The aim of this search is to find the pressure at which the density of SiS2 (I-42d) reaches 2.488 g/cm³, within 0.020 g/cm³. Each setting is checked by a calculation with HSE06 in VASP. No runs can be made between the listed settings, which are 0, 1.5, 3 and 6 GPa.

The initial run is made at 0 GPa and returns 2.272 g/cm³.

It is known that pressure raises the density. With the value so far too low, the workflow continues on the side this indicates and calculates 3 GPa, which yields 2.492 g/cm³. The result is within the tolerance, so the workflow accepts it and stops the search.